**Progress report: biaxial strain in the (001) plane and the band gap of MgO (rock salt)**

I am looking for the biaxial strain in the (001) plane at which the band gap of MgO (rock salt) comes to 7.05 eV (within 0.03 eV), using PBE0@PBE in GPAW 26.7.0. For the structures I used geometries previously relaxed with PBE. I can only run calculations at the following settings: -1.2, 0, +1.2 and +2.4 %.

My first calculation was at 0 %. The result is 6.92 eV.
The result lies below the target. To find out which way to go, I added a run at +1.2 %, with a result of 6.73 eV.
A straight line through the last two runs reaches the target at about -0.8 %. The nearest available setting is -1.2 %, which gives 7.05 eV.
With that, the target of 7.05 eV is met within the tolerance, after three runs in total.